# Tuning the volume per atom of InAs (wurtzite) by biaxial strain in the (0001) plane

Using GFN1-xTB in tblite, we looked for the biaxial strain in the (0001) plane at which the volume per atom of InAs (wurtzite) comes to 27.089 Å³, allowing a deviation of 0.100 Å³. Calculations are available only at -3, -1.5, 0, +1.5 and +3 %, so the answer is limited to these settings.

The first run, at 0 %, gives 28.115 Å³.

So far the result is too high. Because stretching a crystal usually gives it more volume, the search continued with −3 % and obtained 27.139 Å³.

With this the target of 27.089 Å³ is met within the tolerance, and the search is complete.